This page records a search for the pressure that gives RuO2 (rutile) a lattice parameter a of 4.4575 Å, within 0.0030 Å. All runs were made with WC in SIESTA. Only the settings 0, 3, 6 and 9 GPa can be used for the runs.

A first run at 0 GPa gives 4.4776 Å.

It is known that pressure usually shortens the lattice parameters. With the current value too high, the search was therefore moved to 3 GPa, which gave 4.4585 Å. The target of 4.4575 Å is reached within the tolerance. No further settings were tried.